# Target mean nearest-neighbour distance for LaSO (Cmce): a search over the thickness of a film with (110) faces

To find the thickness of a film with (110) faces for which the mean nearest-neighbour distance of LaSO (Cmce) is 2.2349 Å (within 0.0040 Å), I ran a series of SevenNet-l3i5 calculations in SevenNet. Only 5.4, 8, 10.7 and 13.4 Å can be used as settings.

The first run, at 5.4 Å, gives 2.1552 Å. The value from the first run, taken at an end of the range, was too low. The settings left to try all lie on the same side of it. Of these, 8 Å is next, with a result of 2.1993 Å. Since the last step did not go far enough, I moved on to 10.7 Å and obtained 2.2225 Å. The last step went in the right direction but not far enough, so I continued to 13.4 Å. It gives 2.2371 Å. This is within the tolerance of the target, so I stopped the search here.